Using UPET with PET-OMAD-S, we searched for the strain along [110] under uniaxial stress that brought the volume per atom of AlCuPt2 (P4/mmm) to 13.52 Å³, within a tolerance of 0.01 Å³. Only the settings -1.5, 0, +1.5 and +3 % were available for the calculations.

We started at 0 % and obtained 13.60 Å³.

The value obtained so far was too high. Since stretching a crystal usually gives it more volume, the search moved to -1.5 %, which gave 13.52 Å³. The result was accordingly accepted as matching the target of 13.52 Å³, and the search was stopped.